## Finding the thickness of a film with (10-11) faces at which MgB2 (P6/mmm) has a given density of states near the Fermi level

We want the density of states near the Fermi level of MgB2 (P6/mmm) to be 0.350 states/eV per atom, within 0.006 states/eV per atom. The question is which thickness of a film with (10-11) faces gives this. Calculations with r2SCAN in VASP answer it. Calculations are available only at 6.3, 8.5, 10.6 and 12.7 Å.

The first setting is 10.6 Å. The value there is 0.227 states/eV per atom.

We are too low, but one run cannot show the way. The next run is at 6.3 Å. It gives 0.351 states/eV per atom.

This value is close enough to the target of 0.350 states/eV per atom. The search stops here.